## Searching crystals of space group I-4m2 for a wanted minimum direct gap

The question is which of 14 crystals of space group I-4m2 has a minimum direct gap of 2.250 eV, within 0.200 eV. The minimum direct gap is calculated for one candidate at a time with HSE06 in VASP. These calculations start from structures relaxed earlier with PBEsol.

For all candidates the mean atomic mass is known in advance:

```
candidate	mean atomic mass (u)
ZnHg2SeS2	101.6
In5As2P3	81.7
AlIn2Sb2As	95.8
ZnCd2Te3	112.2
LiCr4BiO8	39.4
VInSi2O8	29.2
Al5Sb3As2	65.0
LaTaSi2O8	42.0
MgHg2SeS2	94.8
Ga4InN5	46.4
SnSiO4	35.1
Hg5SeS4	121.0
HfTiSi2O8	34.2
Cu2AgBr3	79.1
```

Among crystals of space group I-4m2, the mean atomic mass and the minimum direct gap have mostly moved in opposite directions in earlier results: where the mean atomic mass is higher, the minimum direct gap is usually smaller. The search uses this as a guide. Hg5SeS4 is calculated first and gives 0.259 eV. The value falls short, so I move to Cu2AgBr3, where the mean atomic mass is lower (79.1 u). It gives 2.008 eV. The last two results, on a straight line, call for a mean atomic mass near 73.3 u. Al5Sb3As2 comes closest with 65.0 u and gives 1.504 eV. Al5Sb3As2 does not follow the rule of thumb: its result moved away from the target. So mean atomic mass is not the whole story. The search goes on. Since the value is too low, a lower mean atomic mass is needed. Ga4InN5 has 46.4 u and gives 2.201 eV. With this, the crystal that meets the target of 2.250 eV is found, and the search ends.